This search looks for the strain along [0001] under uniaxial stress at which the volume per atom of Al2CoPt (P3m1) hits 14.40 Å³ to within 0.01 Å³, using CHGNet 0.3.0 as implemented in the chgnet package. Runs are possible only at 0, +1, +2 and +3 %.

Starting point: +1 %, which gives 14.35 Å³. Our last value was too low, and since stretching a crystal usually gives it more volume, we know where to look next. The run at +3 % gives 14.46 Å³. The linear estimate from the two latest results is about +1.9 %. At +2 %, the nearest available setting, the result is 14.41 Å³. That is within the tolerance, so the search ends here.